### A wanted bulk modulus among crystals of space group I-4m2: work so far

My aim is a crystal among 14 crystals of space group I-4m2 with a bulk modulus of 204.9 GPa, give or take 5.0 GPa. I run MACE-MPA-0 calculations in MACE for one candidate after another.

Earlier calculations already provide the mean nearest-neighbour distance of each candidate. I list these values here.

| candidate | mean nearest-neighbour distance (Å) |
|---|---|
| LaTaGe2O8 | 1.858 |
| Si9C | 2.251 |
| HfSi2SnO8 | 1.723 |
| ZrHfSi2S8 | 2.213 |
| LaFePtSi2 | 2.567 |
| AlIn2P3 | 2.493 |
| NbGaO4 | 1.997 |
| LaGa2FePt | 2.664 |
| Ga2CuPS2 | 2.336 |
| NbAl2Pt | 2.708 |
| LuTaSi2O8 | 1.726 |
| Al5SbAs2P2 | 2.444 |
| GaIn4Sb5 | 2.815 |
| GdV2BiO8 | 1.852 |

Earlier results for crystals of space group I-4m2 show that those with a larger mean nearest-neighbour distance mostly have a lower bulk modulus, and I used this to guide my choice.

I started with GdV2BiO8. Its bulk modulus comes out as 109.3 GPa. The value is below the target. I therefore chose HfSi2SnO8, with its smaller mean nearest-neighbour distance of 1.723 Å, and got 205.2 GPa. With this result, I have found the crystal I was looking for, after two runs.